This section finds the strain along [111] under uniaxial stress at which the volume per atom of Cs2PtCl6 (Fm-3m) comes to 30.88 Å³, within 0.01 Å³, using calculations with PET-MAD-S 1.6 in UPET 0.3.1. Calculations are available only at -0.5, 0, +0.5 and +1 %.

The first run, at 0 %, gives 30.69 Å³. The value found up to this point is too low. Stretching a crystal usually gives it more volume, so the search moves to +0.5 %, where the result is 30.79 Å³. Drawing a straight line through the last two results puts the target near +0.95 %. The run is made at +1 %, the nearest available setting, and gives 30.88 Å³. The result is within the tolerance, and with that the search is complete after three runs.